We determine, with CHGNet 0.3.0 calculations in the chgnet package, the biaxial strain in the (001) plane that brings the mean nearest-neighbour distance of AlGaCu2O4 (Pnnm) to 1.893 Å within 0.004 Å. The available settings are limited to -4.5, -3, -1.5 and 0 %.

A first calculation at -3 % gives 1.846 Å.

So far the value is too low. The next setting, -1.5 %, is chosen on the side indicated by the fact that stretching a crystal usually moves its atoms apart, and it gives 1.869 Å.

A straight line through the two latest runs meets the target at roughly +0.1 %. The next run is therefore at 0 %, the nearest available setting, giving 1.894 Å.

This meets the target of 1.893 Å within the tolerance, and no further runs are needed.